## Control of volume per atom in BaSrTi2O6 (P4/mmm) by biaxial strain in the (001) plane

Using r2SCAN+D3(BJ) in the unnamed code, runs at several settings of the biaxial strain in the (001) plane are made until the volume per atom of BaSrTi2O6 (P4/mmm) lies within 0.030 Å³ of 12.070 Å³. The available settings are limited to -2, -1, 0, +1 and +2 %.

At 0 %, the first run yields 12.220 Å³. So far the value is too high. The next setting, -2 %, is chosen on the side indicated by the fact that stretching a crystal usually gives it more volume, and it gives 11.899 Å³.

From a linear estimate through the last two points, the target lies at about -0.9 %. The run at the nearest available setting, -1 %, gives 12.057 Å³. This meets the target of 12.070 Å³ within the tolerance, and no further runs are needed.